## Which of the films with (110) faces has the wanted electron affinity?

Here we search among 11 films with (110) faces for one with an electron affinity of 3.338 eV, within 0.090 eV. Each candidate is calculated in turn with HSE06+D3(BJ) in VASP. The calculations start from structures that had already been relaxed with PBEsol.

The table below gives the band gap for each candidate, as obtained in earlier calculations.

```
candidate	crystal structure	film	band gap (eV)
SiC(110)	zinc blende	15.4 Å, H-capped	2.60
LiCl(110)	rock salt	3.6 Å	6.46
ZnS(110)	zinc blende	9.5 Å	3.66
Zn5S3O2(110)	–	10 Å, O at the surface	2.50
CdGeAs2(110)	I-42d	4.2 Å	1.57
SnC(110)	zinc blende	8.9 Å, H-capped	2.56
BAs(110)	–	14 Å, As at the surface	1.03
InSb(110)	zinc blende	9.2 Å	1.37
CuI(110)	zinc blende	4.2 Å	3.28
AlSb(110)	zinc blende	6.5 Å	0.29
GaCuSe2(110)	I-42d	3.9 Å	2.90
```

Within films with (110) faces, earlier results show the band gaps and electron affinities mostly moving in opposite directions, with a larger band gap usually meaning a smaller electron affinity. This is what guides our choice.

Zn5S3O2(110) goes first, with an electron affinity of 3.683 eV. That is too high, so next comes a crystal with a larger band gap: GaCuSe2(110), whose band gap is 2.90 eV. It gives 3.298 eV. The value agrees with the target within the tolerance, and the search is complete after two runs.